## Which of the point defects in crystals that contain germanium has the wanted defect formation energy?

Among 13 point defects in crystals that contain germanium, the one with a defect formation energy of 0.421 eV is to be found, to within 0.090 eV. The candidates are calculated one at a time in UPET with PET-MAD-S 1.6. Before the search is started, the known values of maximum shift of a host atom for the candidates are listed, taken from earlier calculations.

```
candidate   crystal structure                                              defect  max. shift of a host atom (Å)
Si2GeC                  P-4m2                         C vacancy, cell of 31 atoms                          0.270
SiGe                 wurtzite                 Ge-on-Si antisite, cell of 36 atoms                          0.043
Ge5C                     P3m1                   He interstitial, cell of 25 atoms                          0.075
GeSn              zinc blende                 Sn-on-Ge antisite, cell of 32 atoms                          0.125
Si2GeSn                 P-4m2                        Si vacancy, cell of 31 atoms                          0.465
Pd6Si2Ge                P-62m          Pd vacancy (4-fold site), cell of 26 atoms                          0.255
TaGe2                  P6_222                        Ta vacancy, cell of 26 atoms                          0.186
Ru4Si3Ge                   R3                    H interstitial, cell of 33 atoms                          0.112
MoSiGe                   I4mm                 Mo-on-Si antisite, cell of 27 atoms                          0.048
Ge                      Pm-3m                   Ge interstitial, cell of 33 atoms                          0.312
PdPt5Si5Ge               P4mm          Si vacancy (site 3 of 5), cell of 47 atoms                          0.178
SiGe4                    C2/m   Si-on-Ge antisite (site 3 of 4), cell of 30 atoms                          0.048
Si13Ge                     Cm  Ge-on-Si antisite (site 4 of 13), cell of 42 atoms                          0.039
```

For point defects in crystals that contain germanium, the maximum shift of a host atom and the defect formation energy have mostly risen together in earlier results: a larger maximum shift of a host atom went with a higher defect formation energy. The next candidate is chosen on this basis.

First, the Si vacancy in Si2GeSn is calculated, and a value of 1.861 eV is found. This result is too high, so a crystal with a smaller maximum shift of a host atom is chosen next: the C vacancy in Si2GeC, whose maximum shift of a host atom is 0.270 Å. It gives 1.172 eV. The result lies above the target. For this reason the Si vacancy in PdPt5Si5Ge is taken next, as its maximum shift of a host atom is smaller (0.178 Å). A value of 0.433 eV is obtained. With this crystal the target is reached, so no further candidates need to be calculated.